For NiRu2 (C2/m), the goal is a mean nearest-neighbour distance of 2.536 Å within 0.001 Å, and the biaxial strain in the (001) plane that gives it is sought through PBEsol calculations in VASP. Runs are possible at -1.5, -1, -0.5 and 0 % only, so the answer has to be one of these settings.

Starting at 0 %, the calculation gives 2.539 Å.

It is known that stretching a crystal usually moves its atoms apart. With the current value too high, this points to -0.5 %, and the result there is 2.536 Å. The run at -0.5 % gives 2.536 Å, which meets the target of 2.536 Å, after two runs in all.